Screening crystals that contain cadmium by effective electron mass

Which of 11 crystals that contain cadmium has an effective electron mass of 0.192 mₑ, within 0.020 mₑ? We calculate the effective electron mass with PBEsol in SIESTA, one candidate at a time.

Each candidate already has a calculated band gap. The values are these:

```
candidate      structure  band gap (eV)
BaCdC2S2N2Cl2         Pm           2.38
Mg2CdHgTe4            Cm           1.13
MgZn2CdS4             Pm           2.06
Zn3CdSe2S2           R3m           1.36
ZnCd5SeS5           P3m1           0.90
Zn3CdO4               Cm           0.40
Cd4TeSe2S             Pm           0.50
CdSnF4              R-3m           2.12
MgGa4CdO8          F-43m           2.20
CdAg2SiSe4           I-4           0.78
Na2CdSnSe4         I-42m           1.33
```

Earlier results for crystals that contain cadmium show a trend: the band gaps and effective electron masses mostly rise together. This trend steers the choice of the next candidate.

The first candidate is Cd4TeSe2S, with an effective electron mass of 0.072 mₑ. The result stays under the target. The next candidate, ZnCd5SeS5, has a larger band gap (0.90 eV) and gives 0.120 mₑ. A linear estimate points to a band gap of roughly 1.50 eV. The closest remaining candidate is Zn3CdSe2S2, with 1.36 eV. It yields 0.119 mₑ. The result for Zn3CdSe2S2 breaks the expected trend and moves away from the target, so more than the band gap counts. Since the value is too low, we choose MgZn2CdS4, whose band gap is larger at 2.06 eV. Its result is 0.185 mₑ. The value falls within the tolerance, which makes this the crystal the search looks for.